In this example we had 12 crystals of four elements and wanted to find one with an effective electron mass of 0.138 mₑ, within 0.020 mₑ. We calculated the effective electron mass with PBEsol in ABINIT 10.8.3, one candidate at a time. The following table shows the minimum direct gap for each candidate, taken from earlier calculations.

```
candidate,structure,minimum direct gap (eV)
SrZrTeO2,P4/mmm,1.8
Hf2ZnCdO6,R3,3.6
Ga5SbAs2P2,Imm2,0.4
Ba2ZrSnO6,Fm-3m,4.1
AlGa2P2N,I-4m2,0.6
ScAlInN3,P3m1,2.2
LuAl2GaO6,R3,4.0
HfTiPb2O6,Imm2,2.8
TiSnPb2O6,I4mm,2.6
Zn3CdSeS3,P3m1,1.3
ZnCdGe2O6,R3,2.1
NaTa2AgO6,Amm2,2.3
```

Our choice was guided by earlier results for crystals of four elements. In those, a larger minimum direct gap had mostly come with a larger effective electron mass. The search started with ScAlInN3. The calculation gave 0.524 mₑ. Too high. We moved to a crystal with a smaller minimum direct gap and chose Ga5SbAs2P2, at 0.4 eV. Its result was 0.046 mₑ. The last two results defined a straight line, which met the target at a minimum direct gap of about 0.7 eV. We chose AlGa2P2N (0.6 eV) as the closest match and obtained 0.149 mₑ. This crystal met the target of 0.138 mₑ within the tolerance, so we stopped.